## Finding the biaxial strain in the (0001) plane at which GaIn3Te2Se2 (P3m1) reaches a given minimum direct gap

In this exercise we look for the biaxial strain in the (0001) plane at which GaIn3Te2Se2 (P3m1) has a minimum direct gap of 0.686 eV, within 0.020 eV. The calculations are done with HSE06@PBE in GPAW. Before these calculations, the structures were relaxed with PBE+D3(BJ), a different method. In this exercise the calculations can be carried out only at the settings -1, -0.5, 0 and +0.5 %, so the answer must be chosen from among these values.

We begin at 0 % and obtain 0.796 eV. This is too high, and a single run does not tell us which way to go, so we make a second run at +0.5 %. It gives 0.689 eV. This is within the tolerance of the target, so the search ends here.